### Finding the thickness of a film with (11-20) faces that gives Zn2CdHgS4 (P3m1) the wanted electron affinity

The goal is an electron affinity of 3.675 eV, within 0.020 eV, for Zn2CdHgS4 (P3m1). The setting to adjust is the thickness of a film with (11-20) faces, and each run uses HSE06@PBE in GPAW 26.7.0. The crystal structures were relaxed beforehand with PBEsol, a different method from the one used for these values. You may choose from 3.9, 5.9, 7.9 and 9.8 Å, and no other settings are possible.

The first run, at 7.9 Å, gives 3.862 eV. With the result above the target and only one run done, the direction is unclear. A run at 9.8 Å gives 3.900 eV. The direction has to be reversed, so the next run is at 3.9 Å, which yields 3.407 eV. Since the results at 3.9 Å and 7.9 Å lie on either side of the target, 5.9 Å is tried next and gives 3.675 eV. That is close enough to 3.675 eV to lie within the tolerance, so the search stops after four runs.